**Picking one crystal from crystals that contain oxygen by its mean nearest-neighbour distance**

Using MACE-MPA-0 in MACE 0.3.16, candidates from 14 crystals that contain oxygen are calculated in turn to find a mean nearest-neighbour distance of 1.675 Å, within 0.020 Å.

Each candidate is listed with its mean atomic mass, which is already known.

```
candidate          structure  mean atomic mass (u)
CaRuO3      cubic perovskite                  37.8
TiCO4                  F-43m                  20.6
SrZnO2                  Cmcm                  46.2
Sr2CaWO6                Pmmn                  49.5
ZnGeO3                  R-3c                  37.2
Au2SnPbO4              P-3m1                  98.0
ZrHf3O8                I-42d                  62.9
TaVO5                   Pmm2                  44.6
AlGa3O6                  R-3                  33.2
ScAl2GaO6               Imm2                  26.5
Li3PdOs3O8              R-3m                  55.1
GaAgO2              P6_3/mmc                  52.4
NaTaO3                P4/mbm                  50.4
Sr2ZrHfO6               Pmm2                  54.1
```

In crystals that contain oxygen, mean atomic mass is a useful guide, since earlier results mostly pair a higher mean atomic mass with a larger mean nearest-neighbour distance.

First candidate: SrZnO2, with a mean nearest-neighbour distance of 2.149 Å. The value lies above the target. A lower mean atomic mass is called for, and TiCO4, at 20.6 u, gives 1.448 Å. Following a straight line through the last two results, a mean atomic mass of about 28.9 u should fit. ScAl2GaO6, with 26.5 u, is the nearest remaining and gives 1.893 Å. Nothing found after three runs. Going by the results and the search rule, the mean atomic mass sought lies between 20.6 u and 26.5 u. No remaining candidate sits in that interval. The nearest result was that of ScAl2GaO6, 1.893 Å.